### The band gap of CsRb2ScF6 (I4/m) as a function of biaxial strain in the (110) plane

We search for the biaxial strain in the (110) plane that brings the band gap of CsRb2ScF6 (I4/m) to 6.648 eV, with a tolerance of 0.010 eV. Each run uses r2SCAN in VASP. Only the settings -2.4, -1.2, 0, +1.2 and +2.4 % are available for runs.

The first run, at -1.2 %, gives 6.874 eV. The result exceeds the target. A second run at -2.4 % is needed to see the trend, and it yields 6.929 eV. The last two runs define a line that meets the target near +3.7 %. Running at +2.4 %, the nearest setting, gives 6.654 eV. The value is close enough to the target, so the search ends after three runs.